The question is at which biaxial strain in its plane the film height of MoTe2 (single layer) reaches 3.551 Å, within 0.004 Å. I answered it with PBE calculations in GPAW. Keep in mind that runs are only possible at 0, +1.2, +2.4 and +3.6 %, so the answer has to be one of those settings.

The first setting tried is +1.2 %, which gives 3.581 Å. That's too high, and from one run there's no telling which way to go, so the second run is at +2.4 %. It gives 3.551 Å. This one is inside the tolerance, which ends the search.